# Worked exercise: finding the pressure that gives Si2GeN4 (P2_1/m) a chosen lattice parameter a

We want the pressure at which Si2GeN4 (P2_1/m) has a lattice parameter a of 7.6716 Å. A deviation of up to 0.0090 Å is acceptable. The calculations use PET-OMAD-S in UPET. Only the settings 0, 5, 10 and 15 GPa are available for the calculations.

At 15 GPa, the calculation gives 7.5527 Å. Physics helps here: pressure usually shortens the lattice parameters. The current value is too low. So we move to 10 GPa. Its result is 7.6119 Å. We draw a straight line through the last two results. It meets the target near 5.0 GPa. We run at 5 GPa, the closest setting, and get 7.6734 Å. This is within the tolerance. The search ends here.